Determination of the biaxial strain in the (010) plane required for a target density of states near the Fermi level in Si3GeC6 (Cm)

For Si3GeC6 (Cm), the biaxial strain in the (010) plane required to bring the density of states near the Fermi level to 0.114 states/eV per atom, within 0.008 states/eV per atom, was established by a series of optB88-vdW calculations with CP2K. All calculations were performed on geometries previously relaxed with r2SCAN. Runs can be performed only at the settings -2.4, -1.2, 0, +1.2 and +2.4 %, and no intermediate values are accessible.

A first run at 0 % gave 0.090 states/eV per atom. The value was too low. To establish the direction of the change, a further run was carried out at -1.2 %, which gave 0.073 states/eV per atom. From a straight line through the two most recent points, the target is expected at about +1.7 %. The run at +1.2 %, the nearest available setting, yielded 0.131 states/eV per atom. The target of 0.114 states/eV per atom falls between the results obtained with 0 % and +1.2 %, which are neighbouring settings, yet neither result lies within the tolerance. The nearer value, 0.131 states/eV per atom, corresponds to +1.2 %. An estimate of approximately +0.7 % is obtained by linear interpolation.

The table below gives all of the preceding runs, arranged in the order of their execution.

```
strain (%)  DOS within 0.2 eV of the Fermi level (states/eV per atom)
0                                                               0.090
-1.2                                                            0.073
1.2                                                             0.131
```